AlBPN (P3m1): mean nearest-neighbour distance controlled by biaxial strain in the (0001) plane

This entry determines the biaxial strain in the (0001) plane at which the mean nearest-neighbour distance of AlBPN (P3m1) reaches 1.7405 Å, within 0.0020 Å, using LDA calculations in CP2K. Calculations are available only at the following settings: -2, -1, 0, +1 and +2 %.

Starting at 0 % yields 1.7551 Å. So far the result is too high, and stretching a crystal usually moves its atoms apart. The search therefore moves to -2 %, which gives 1.7394 Å. With that, the result lies within the tolerance, and the search stops after two runs. By interpolation, the setting for exactly 1.7405 Å is about -1.86 %.